We look for a density of 5.2 g/cm³, within 0.3 g/cm³, among 13 crystals that contain niobium. Each candidate is calculated in turn with LDA in SIESTA.

The mean atomic mass of each candidate is already known and is listed below.

```
candidate     structure  mean atomic mass (u)
Ba2NbSnO6        P4/mmm                  58.2
TiNb2Si6           C222                  44.7
NbO               Pm-3m                  54.5
TiNbO4             Cmmm                  34.1
TaNbC              P2/m                  95.3
NbW3         Cu3Au type                 161.1
NbMo3              Cmmm                  95.2
TaNbW2TeSe7          Cm                 110.2
NaNbO3              R3c                  32.8
NaNbO3           P4/mbm                  32.8
YNbO4              C2/m                  41.0
ZrNb3N4            C2/m                  53.2
NbWMo2Se8          Pmm2                  91.7
```

In previous results for crystals that contain niobium, the density is mostly higher when the mean atomic mass is higher. That trend guides which candidate to try.

Candidate 1 is NbO. The calculation gives 7.5 g/cm³. The result is too high. We move to a crystal with a lower mean atomic mass, NaNbO3 (R3c) (32.8 u), which gives 4.7 g/cm³. Through the last two results a straight line suggests a mean atomic mass near 36.7 u. TiNbO4, at 34.1 u, is the nearest of the remaining candidates and gives 5.2 g/cm³. The calculation for TiNbO4 gives 5.2 g/cm³, which meets the target. This took three runs.